Which of 13 crystals that contain rubidium has a band gap of 6.341 eV, within 0.300 eV? The band gap was calculated with HSE06 in Quantum ESPRESSO, one candidate at a time. Structures were relaxed with r2SCAN first, and the properties were then calculated on those fixed structures with a different method. Below are the candidates with their mean atomic mass, a property known in advance.

```
candidate,mean atomic mass (u)
Rb2KScF6 (I4/m),37
CsRb2ScF6 (I4/m),46
CsRbPdBrCl5 (Imm2),65
RbBrO3 (R3m),43
CsRbAu2 (P4/mmm),153
CsRbPdBr6 (F-43m),89
CsRbPtI6 (F-43m),131
Rb2PtI6 (Fm-3m),125
RbAu (CsCl type),141
RbS3Br (R3m),52
CsRbCu2S4 (Amm2),59
CsRbPdCl6 (F-43m),60
RbMgF3 (cubic perovskite),33
```

For crystals that contain rubidium, previous calculations suggest a simple rule: where the mean atomic mass is higher, the band gap is mostly smaller. The next candidate is picked accordingly.

A first calculation for RbMgF3 yields a band gap of 9.528 eV.

Too high, so we looked for a higher mean atomic mass. The choice is CsRbPdBrCl5, whose mean atomic mass is 65 u, and the result is 2.023 eV.

A linear estimate from the last two results points to a mean atomic mass near 47 u. The closest remaining candidate is CsRb2ScF6, at 46 u, which yields 8.030 eV.

A straight line through the last two results puts the target at a mean atomic mass of about 51 u. Of the crystals left, RbS3Br comes nearest (52 u), and it gives 2.773 eV.

No match found. The guiding rule and the data gathered point to a mean atomic mass from 46 u to 52 u, and none of the remaining candidates has one in that interval. Closest so far: CsRb2ScF6, with 8.030 eV.